# Adjusting the biaxial strain in the (001) plane to set the density of HfC (rock salt)

Using PBEsol in CP2K, we look for the biaxial strain in the (001) plane at which the density of HfC (rock salt) equals 13.607 g/cm³ to within 0.030 g/cm³. The choice is limited to -3, -2, -1 and 0 %. Runs at other settings are not possible.

A first run at −1 % yields 13.161 g/cm³.

The result so far is too low, and stretching a crystal usually lowers its density. On that basis the search continues with −2 %, which returns 13.378 g/cm³.

A straight line through the last two runs reaches the target at about −3.1 %. The nearest available setting is −3 %, which gives 13.601 g/cm³.

That is within tolerance: −3 % gives 13.601 g/cm³, against a target of 13.607 g/cm³.